**Adjusting biaxial strain in its plane to reach a chosen band gap for GaIn5Se6 (single layer)**

The question is at what biaxial strain in its plane the band gap of GaIn5Se6 (single layer) reaches 1.334 eV, to within 0.030 eV. It is answered by calculations with PBE+rVV10L in VASP 6.6.1. These runs used structures relaxed previously with PBEsol. For reference, the available settings are 0, +1, +2 and +3 %, and no others.

The first run, at 0 %, gives 1.666 eV.

As the opening run used the end-most setting and the result was too high, the search can only go one way from here. +2 % gave 1.327 eV.

That is within the tolerance of the target, so the search stops here after two runs.

An interpolation between the runs suggests that 1.334 eV itself would come at roughly +1.96 %.